# A target mean nearest-neighbour distance among crystals that contain oxygen

This part records a search among 10 crystals that contain oxygen for a mean nearest-neighbour distance of 2.46 Å, within 0.04 Å. Each candidate was calculated on its own with rVV10 in the unnamed plane-wave code.

I already had the mean atomic mass of each candidate. The list follows.

```
candidate          mean atomic mass (u)
MgGe2PbO5 (P3m1)                     51
CdSnO2 (Cmc2_1)                      66
W3Te5O (Cm)                         134
ZnCdO2 (P4/mmm)                      52
CO2 (R-3c)                           15
GeO (Cmc2_1)                         44
CrO2 (R3m)                           28
H6C14SN2OF2 (P-1)                    11
InCuO (Pma2)                         65
Ba3HfTi2O9 (Cmm2)                    55
```

I chose candidates using a trend from earlier results for crystals that contain oxygen. Within this group, a higher mean atomic mass is mostly accompanied by a larger mean nearest-neighbour distance.

I started with ZnCdO2, whose mean nearest-neighbour distance came out as 2.30 Å.

To bring the value up, I turned to a crystal with a higher mean atomic mass. That was InCuO, at 65 u, which gave 1.99 Å.

InCuO did not follow the rule of thumb: its result moved away from the target. So the mean atomic mass is only part of the picture, and the search continued. Since the result was too low, the next candidate needed a higher mean atomic mass. I chose W3Te5O, with 134 u, and got 2.47 Å.

This crystal is the one I was looking for, so the search ends here.